## Finding the pressure that gives KLiTa2O6 (R3) the wanted density

Let's find, for KLiTa2O6 (R3), the pressure at which the density is 6.818 g/cm³, allowing 0.020 g/cm³ either way. The calculations are done with SevenNet-l3i5+D3(BJ) in SevenNet. Here the choice is fixed in advance: a run is possible at 0, 1.5, 3 and 6 GPa and at no other setting.

At 0 GPa, the first calculation comes out at 6.756 g/cm³.

Here is the reasoning. The value is too low, and pressure raises the density. Following that, we pick 3 GPa and get 6.979 g/cm³.

A straight line through the last two runs hits the target at about 0.8 GPa. The nearest available setting is 1.5 GPa, and there we get 6.875 g/cm³.

Between 0 GPa and 1.5 GPa the result crosses 6.818 g/cm³, but those are neighbouring settings and neither lands within the tolerance. We stop here. The best we have is 1.5 GPa, giving 6.875 g/cm³, and a linear estimate puts the crossing at about 0.8 GPa.